The question was which of 8 crystals that contain gallium has a shear modulus of 42.4 GPa, within 1.0 GPa. The shear modulus had to be calculated with SevenNet-0 in SevenNet for one candidate at a time. Earlier calculations provide the mean nearest-neighbour distance for all of the candidates, which I list here.

```
candidate,structure,mean nearest-neighbour distance (Å)
Ga2CuAgSe4,I-4,2.48
Li2VGaO4,P2/m,2.06
AlGa3Sb2P2,Pmm2,2.47
Ga2In2SbP3,Pm,2.48
Cs2Ga2SO3,R-3m,2.32
Zr2GaC,P6_3/mmc,2.48
GaCuSn2O6,R3,2.02
Al2GaInO6,R32,1.95
```

Among crystals that contain gallium, a larger mean nearest-neighbour distance has mostly gone together with a lower shear modulus in earlier results, and this guided the search.

The first candidate was Ga2In2SbP3, for which the shear modulus came out as 20.4 GPa. To bring the value up, the next crystal needed a smaller mean nearest-neighbour distance. I took Li2VGaO4, with 2.06 Å, and the result was 42.7 GPa. This is the crystal I was looking for, so the search ends here.